# Finding the share of Te replaced by Se that gives Te (Pm-3m) a chosen mean nearest-neighbour distance

Calculations with PBEsol in VASP 6.6.1 are used to find out at which share of Te replaced by Se the mean nearest-neighbour distance of Te (Pm-3m) equals 3.163 Å, within 0.020 Å. Only the following settings are available for runs: 0, 37.5, 50, 75 and 100 %.

Starting at 75 %, we find 2.862 Å. The value is below the target. With only one run we do not yet know the direction, so we try 50 % and obtain 2.922 Å. Not far enough yet. The next setting along the same direction is 37.5 %, and it gives 2.961 Å. The last step went the right way but not far enough, so we go further, to 0 %. This gives 3.149 Å. This result is close enough to the target of 3.163 Å, and we stop here after four runs.